The aim is to find, among 10 crystals that contain carbon, one with a bulk modulus of 206.2 GPa, give or take 8.0 GPa. Candidates are calculated one by one with LDA in CP2K.

Each candidate's volume per atom is available from earlier work, summarised here:

| candidate | structure | volume per atom (Å³) |
|---|---|---|
| GeC | rock salt | 9.9 |
| GeSn2C | P3m1 | 20.8 |
| Ti4C3N | Pm-3m | 9.5 |
| Si3C | P3m1 | 14.1 |
| GeC | P3m1 | 11.4 |
| Si5C | Imm2 | 15.8 |
| Sc4CN3 | Pm-3m | 11.2 |
| Ge5SnC6 | P31m | 12.0 |
| Si5Ge4C | Imm2 | 18.0 |
| TiC | rock salt | 9.6 |

For crystals that contain carbon, earlier data suggest the volume per atom and the bulk modulus mostly move in opposite directions: a larger volume per atom usually means a lower bulk modulus. This steers the search.

1. Candidate one is Si5Ge4C, and it gives 98.8 GPa.
2. Since the value falls short, we turn to Ge5SnC6, with a smaller volume per atom of 12.0 Å³. The result is 187.6 GPa.
3. A straight line through the last two results puts the target at a volume per atom of about 10.7 Å³. Of the crystals left, Sc4CN3 comes nearest, at 11.2 Å³, and gives 208.0 GPa.

This crystal fits the target, and the search ends here.